Locating a given shear modulus among crystals of two elements

The question addressed was which of 11 crystals of two elements would have a shear modulus of 118 GPa with a tolerance of 4 GPa. Calculations with PET-OMat-S+D3(BJ) in UPET were performed on one candidate at a time.

For each candidate, the volume per atom obtained in earlier calculations is listed in the table that follows.

```
candidate          volume per atom (Å³)
Se2S (C2)                        24.418
Si3N4 (P6_3/m)                   10.438
CsF (P6_3/mmc)                   33.147
GaN (zinc blende)                11.514
InSe (P6_3mc)                    29.414
BaTe (rock salt)                 42.785
BaO (rock salt)                  21.598
InP (zinc blende)                25.567
HfS3 (P2_1/m)                    19.794
MgO (zinc blende)                11.970
InSe (P-6m2)                     29.288
```

Earlier results for crystals of two elements showed that those with a larger volume per atom mostly had a lower shear modulus, and this guided the choice of candidates.

BaTe was calculated first, and its shear modulus was found to be 17 GPa. The value lay below the target, so the search moved to a smaller volume per atom. For HfS3, with 19.794 Å³, the calculation gave 27 GPa. Being too low, the result led to the choice of Si3N4, a crystal with a smaller volume per atom of 10.438 Å³, which yielded 118 GPa. The crystal was therefore the one sought, and the search concluded.